### Tuning the pressure of Zr (hcp) by biaxial strain in the plane normal to [001]

This search concerned the biaxial strain in the plane normal to [001] needed for Zr (hcp) to reach a pressure of -3.0 GPa, within 0.3 GPa. The pressure was calculated with PBE, using the unnamed plane-wave code. The calculations were restricted to the settings -2.39, -0.35, +0.84, +1.13, +2.16, +4.16 and +4.98 %, and no other values were accessible.

At -2.39 %, the first run gave 2.4 GPa. The value so far was too high. Since stretching a crystal lowers the pressure in it, the next run used -0.35 %, which gave 0.4 GPa.

A straight line through the last two runs reached the target at about +3.12 %. The nearest available setting was +2.16 %, which gave -2.1 GPa. The change had been in the right direction but too small, so +4.16 % was tried next and gave -3.8 GPa. No setting met the tolerance. The neighbouring settings +2.16 % and +4.16 % bracketed the target of -3.0 GPa, and the nearer result came from +4.16 %, at -3.8 GPa. Linear interpolation between them placed the target at about +3.22 %.